We seek, among 14 crystals that contain caesium, a crystal whose minimum direct gap is 2.285 eV, to within 0.100 eV. Candidates are calculated one after another with r2SCAN in GPAW 26.7.0. The following table gives the formation energy of the candidates. The values come from earlier calculations.

<table>
<tr><th>candidate</th><th>structure</th><th>formation energy (eV/atom)</th></tr>
<tr><td>Cs2Se3</td><td>Cmc2_1</td><td>-1.00</td></tr>
<tr><td>CsLuS2</td><td>R-3m</td><td>-2.11</td></tr>
<tr><td>CsPbBr3</td><td>cubic perovskite</td><td>-1.60</td></tr>
<tr><td>Cs3I2Br</td><td>I4/mmm</td><td>-1.97</td></tr>
<tr><td>CsPbF3</td><td>cubic perovskite</td><td>-2.69</td></tr>
<tr><td>CsInI2</td><td>P-3m1</td><td>-1.24</td></tr>
<tr><td>Cs2Pb2BrCl5</td><td>I4/mmm</td><td>-1.74</td></tr>
<tr><td>CsK2Sb</td><td>Heusler</td><td>-0.57</td></tr>
<tr><td>CsCuO</td><td>I4/mmm</td><td>-1.05</td></tr>
<tr><td>Cs2ClF</td><td>R-3m</td><td>-2.53</td></tr>
<tr><td>Cs2S3</td><td>Cmc2_1</td><td>-1.02</td></tr>
<tr><td>CsPbIBr2</td><td>Amm2</td><td>-1.51</td></tr>
<tr><td>Cs2BaSnBr2Cl4</td><td>I4/mmm</td><td>-2.03</td></tr>
<tr><td>CsTlCl3</td><td>Fm-3m</td><td>-1.57</td></tr>
</table>

Among crystals that contain caesium, a higher formation energy has in earlier results mostly gone together with a smaller minimum direct gap. The search draws on this tendency.

We begin with CsPbIBr2, which gives 1.720 eV. Too low a result points to a crystal with a lower formation energy. The choice is Cs2Pb2BrCl5, with -1.74 eV/atom. It yields 2.233 eV. This value is close enough to the target of 2.285 eV. The search among the crystals ends here.